This page follows a search among 13 crystals of three elements for a longitudinal speed of sound of 3.525 km/s, within 0.100 km/s. Each candidate gets its own SevenNet-l3i5 calculation in SevenNet 0.13.0.

The following table gives the mean nearest-neighbour distance of the candidates, taken from earlier calculations.

```json
[
  {"candidate": "Co2RuSi6 (P-3m1)", "mean nearest-neighbour distance (Å)": 2.30},
  {"candidate": "CrAlMo (I4mm)", "mean nearest-neighbour distance (Å)": 2.61},
  {"candidate": "Ga5BiSb4 (R3m)", "mean nearest-neighbour distance (Å)": 2.68},
  {"candidate": "Ta2NbN3 (R32)", "mean nearest-neighbour distance (Å)": 2.22},
  {"candidate": "ZnSi2O5 (Cmcm)", "mean nearest-neighbour distance (Å)": 1.74},
  {"candidate": "NbGa2W5 (P-4m2)", "mean nearest-neighbour distance (Å)": 2.59},
  {"candidate": "GaW4Se8 (F-43m)", "mean nearest-neighbour distance (Å)": 2.48},
  {"candidate": "Na2TeO4 (Fddd)", "mean nearest-neighbour distance (Å)": 1.99},
  {"candidate": "HfNbO4 (Pc)", "mean nearest-neighbour distance (Å)": 2.08},
  {"candidate": "CoPdSi (P6_3/mmc)", "mean nearest-neighbour distance (Å)": 2.44},
  {"candidate": "Si3Sn2C (P321)", "mean nearest-neighbour distance (Å)": 2.10},
  {"candidate": "WTeO6 (P4mm)", "mean nearest-neighbour distance (Å)": 1.91},
  {"candidate": "Sn3Te2S (P-3m1)", "mean nearest-neighbour distance (Å)": 3.07}
]
```

The choice of candidates follows earlier results for crystals of three elements, in which those with a larger mean nearest-neighbour distance mostly show a lower longitudinal speed of sound.

We start with Si3Sn2C, which gives 4.553 km/s. We need a lower result, so we take Co2RuSi6, with a larger mean nearest-neighbour distance of 2.30 Å. The calculation gives 6.069 km/s. For Co2RuSi6, the value goes the wrong way, which shows that the mean nearest-neighbour distance is not all that counts. Since the value is too high, we try Sn3Te2S, which has a larger mean nearest-neighbour distance (3.07 Å). It gives 3.492 km/s. So this crystal is the one we look for, found after three runs.